In this part I wanted to find out which of 14 crystals of space group R32 has a band gap of 3.95 eV, within 0.20 eV. I calculated the band gap for one candidate at a time with r2SCAN in GPAW. All structures were taken from an earlier relaxation with PBEsol. The table below lists the mean atomic mass of each candidate, which was already known.

| candidate | mean atomic mass (u) |
|---|---|
| Lu2YScO6 | 57.98 |
| LaLuAl2O6 | 46.38 |
| Nb3Al2W3 | 110.53 |
| RbBe2BO3F2 | 22.26 |
| ZrCdO3 | 50.33 |
| Hg2GePbO6 | 77.70 |
| SrZrAl2O6 | 32.88 |
| ZnAu5 | 175.04 |
| AlGaO3 | 28.94 |
| BaZrGa2O6 | 46.40 |
| NaLiTa2S6 | 58.42 |
| Nb3Al2Mo3 | 77.57 |
| ZrGa2PbO6 | 53.39 |
| LiTa2AgO6 | 57.27 |

Earlier results for crystals of space group R32 show that those with a higher mean atomic mass mostly have a smaller band gap. I used this to guide my choice.

I began the search with BaZrGa2O6 and obtained 3.16 eV. The value was too low. I therefore picked SrZrAl2O6, with a lower mean atomic mass of 32.88 u, and got 4.01 eV. I took this crystal as the answer, having made two runs.